Finding a crystal with a given transverse speed of sound among crystals of space group P4_2/mnm

Here is a search problem. Which of these 11 crystals of space group P4_2/mnm has a transverse speed of sound of 5.2 km/s to within 0.1 km/s? We answer it with the unnamed code at the PBE level, one candidate after another.

From earlier calculations we already know the volume per atom of every candidate:

```
candidate  volume per atom (Å³)
NbO2                     11.980
SnO2                     12.577
Ti2Sn3O10                11.811
Li2TiF6                  11.205
GeO2                      9.749
Li2MnF6                  10.755
In2MoO6                  12.716
TiO2                     10.651
Al2MoO6                   9.864
Ga2MoO6                  10.709
SiO2                      8.047
```

This trend holds for crystals of space group P4_2/mnm in earlier results: a larger volume per atom mostly comes with a lower transverse speed of sound. It helps us decide which candidate to try.

The first candidate is Ti2Sn3O10. Its transverse speed of sound comes out as 4.0 km/s.

Since the result is too low, TiO2 comes next. Its volume per atom of 10.651 Å³ is smaller. The calculation gives 5.1 km/s.

This crystal fits the target, and the search is done.